I ask at which thickness of a film with (001) faces the work function of GdN (rock salt) reaches 2.746 eV, within 0.030 eV, and answer this with PBEsol calculations in VASP. Calculations were feasible at 4.9, 9.8, 14.8 and 19.7 Å and at no other setting.

A first calculation at 19.7 Å results in 2.902 eV.

My first result, obtained at one limit of the settings, exceeded the target. With only one direction left to explore, I ran 9.8 Å next and obtained 2.739 eV.

This matches the target of 2.746 eV within the tolerance, so I stopped the search after two runs.